# Searching among crystals that contain sodium for a chosen Debye temperature

This study searches among 12 crystals that contain sodium for one with a Debye temperature of 334 K, to within 10 K, calculating candidates one by one with SevenNet-0 in SevenNet.

The following table lists the candidates together with their known mean atomic mass.

| candidate | mean atomic mass (u) |
|---|---|
| NaPF6 (R-3) | 21 |
| Na2Hf3Cl8 (R-3m) | 67 |
| KNaSb2O6 (R3) | 40 |
| Na2CuW2O8 (P-1) | 47 |
| NaMn2HO5 (Cm) | 24 |
| Na5Li3HfO6 (R3) | 27 |
| Na3Ti2CoO6 (C2/m) | 27 |
| Na2Sn2O3 (R-3m) | 47 |
| NaCl (rock salt) | 29 |
| NaCaO2 (P4/mmm) | 24 |
| NaLaHf2O6 (P4/mmm) | 61 |
| Na6I5Cl (C2/m) | 67 |

Among crystals that contain sodium, a higher mean atomic mass has mostly gone together with a lower Debye temperature in earlier results, and the search uses this as a guide. The search starts with Na3Ti2CoO6. Its calculated Debye temperature is 500 K. The result lies above the target, so the next choice is Na2CuW2O8, with a higher mean atomic mass of 47 u. This gives 295 K. A straight line through the last two results puts the target at a mean atomic mass of about 43 u. Of the candidates left, KNaSb2O6 (40 u) comes nearest, and it gave 328 K. This crystal is therefore the one that was looked for, and the search ends here.